For NaSrP (P-62m), which share of Sr replaced by Ba gives a density of 3.603 g/cm³, within 0.030 g/cm³? Each run is a PBEsol calculation in VASP 6.6.1. The calculations can be done at 0, 33.3, 66.7 and 100 % and at no other setting.

Start at 0 %. Result: 3.167 g/cm³. A value that is too low at an end setting leaves one direction open. The search takes that direction. 33.3 % gives 3.398 g/cm³. The last two runs define a straight line. It hits the target near 63 %. The run at 66.7 %, the nearest setting, gives 3.613 g/cm³. This lies within the tolerance. The search ends.